Finding the share of Te replaced by Se that gives WMoTe4 (single layer) its target band gap

This memo tracks a search: for WMoTe4 (single layer), what share of Te replaced by Se brings the band gap to 1.614 eV within 0.020 eV? Each run uses vdW-DF-cx in SIESTA. The geometries were taken as relaxed with PBEsol, a different method from the one used for these results. We can run the calculations at 0, 37.5, 50, 75 and 100 % and at no other settings.

The first run, at 50 %, gives 1.397 eV. Too low so far. One run is not enough to know which way to go, so a second one at 100 % follows, giving 1.624 eV.

Good enough: it is inside the tolerance band around 1.614 eV, so no further runs are needed. Exactly 1.614 eV would fall at about 97.8 %, going by interpolation between the runs.